Finding the strain along [001] under uniaxial stress that gives ZrO2 (P2_1/c) a set effective electron mass

At which strain along [001] under uniaxial stress does the effective electron mass of ZrO2 (P2_1/c) reach 1.545 mₑ, within 0.020 mₑ? PBE calculations in SIESTA answer this. Before the property calculations, each structure was relaxed with PBEsol. Runs can be done only at -1, 0, +1 and +2 %.

At 0 %, the first result is 1.415 mₑ. The value falls short of the target. To find the direction, a second run is made at -1 %. It gives 1.387 mₑ.

Since the step went the wrong way, +1 % on the other side is next. It gives 1.553 mₑ. The result is close enough to 1.545 mₑ, and the search ends here. By interpolation, the setting for exactly 1.545 mₑ is about +0.94 %.